## Finding the share of Si replaced by Ti that gives SiO2 (P6_3/mmc) the band gap I want

The aim is to locate the share of Si replaced by Ti for which the band gap of SiO2 (P6_3/mmc) comes to 5.903 eV within 0.080 eV, using HSE06 in VASP 6.6.1. Only 0, 25, 50, 75 and 100 % are available as settings for the runs.

A first calculation at 100 % comes out at 4.998 eV. The first run used the setting at the very end of the range, and its result was too low, so the search continued with the settings on the only side left, beginning with 75 %. It gave 5.106 eV. Since the value moved the right way but fell short, 50 % comes next and gives 5.928 eV. That is within the tolerance of the target, so the search stops here. Interpolated from the runs, exactly 5.903 eV corresponds to around 50.8 %.